Which of 8 crystals of space group F-43m had a density of states near the Fermi level of 0.27 states/eV per atom, within 0.03 states/eV per atom? To find out, we calculated the density of states near the Fermi level of one candidate at a time, using LDA in GPAW 26.7.0. The following table shows the mean nearest-neighbour distance for each candidate, taken from earlier calculations.

```
candidate  mean nearest-neighbour distance (Å)
TiNbCo4                                 2.4394
LiMgPtSn                                2.7497
TiAlIrW                                 2.6435
Li2GaPt                                 2.5731
Li2InPt                                 2.6952
ZrZnIr4                                 2.6875
Li2PtSb                                 2.6935
Li2AlPt                                 2.5748
```

Our choice was guided by earlier results for crystals of space group F-43m. In those, a larger mean nearest-neighbour distance had mostly come with a lower density of states near the Fermi level.

The first candidate was TiNbCo4, and its density of states near the Fermi level came out as 1.46 states/eV per atom.

This was too high, so next we chose a crystal with a larger mean nearest-neighbour distance: Li2InPt, whose mean nearest-neighbour distance is 2.6952 Å. It gave 0.34 states/eV per atom.

Too high. We moved to a crystal with a larger mean nearest-neighbour distance and chose LiMgPtSn, at 2.7497 Å. Its result was 0.26 states/eV per atom.

Its result fell within the tolerance of the target, and we ended the search after three runs.